The band gap of Al2SeS (single layer) depends on the biaxial strain in its plane. Target: 1.99 eV, tolerance 0.02 eV. Each run is a revPBE calculation in GPAW. All geometries come from a prior relaxation with PBEsol. The calculations cover 0, +1.5, +3 and +6 %. No other settings are available.

We begin at 0 % and get 2.07 eV. The first run used a setting at the end of the range. Its result was too high. Only settings on one side remain. The next run uses +3 %. It gives 1.89 eV.

A linear estimate puts the target near +1.3 %. The run at +1.5 %, the nearest available, gives 1.98 eV. This is within the tolerance. The search ends after three runs.